The bulk modulus of crystals of space group Pm-3m that contain germanium and a search for a target value

This part looks for a crystal among 10 crystals of space group Pm-3m that contain germanium whose bulk modulus is 65 GPa, with a tolerance of 5 GPa. Candidates are calculated one after the other with MACE-MPA-0, using MACE. The mean nearest-neighbour distance of each candidate is already known from earlier calculations and is listed in the table below.

```
candidate  mean nearest-neighbour distance (Å)
Ge                                      2.7112
Mn12Si3Ge                               2.4207
Si3GeC4                                 2.0939
Ge4Se3S                                 2.8081
Ba3GeS4                                 3.1390
Ba3GeTe4                                3.4396
SiGe3C4                                 2.1843
Ba3GeO4                                 2.7111
Ba3GeO                                  2.9218
Ba3GeSe4                                3.2453
```

Earlier results for crystals of space group Pm-3m that contain germanium show that those with a larger mean nearest-neighbour distance mostly have a lower value of the bulk modulus. This was used to guide the choice of candidates. The first calculation is for Si3GeC4 and gives 177 GPa. The value is too high. The next choice is therefore Ba3GeO, which has a larger mean nearest-neighbour distance of 2.9218 Å, and its result is 41 GPa. A straight line through the two latest results points to a mean nearest-neighbour distance near 2.7757 Å. The remaining candidate closest to this is Ge4Se3S (2.8081 Å). The calculation yields 63 GPa. This matches the target of 65 GPa within the tolerance, so the search among the crystals ends here.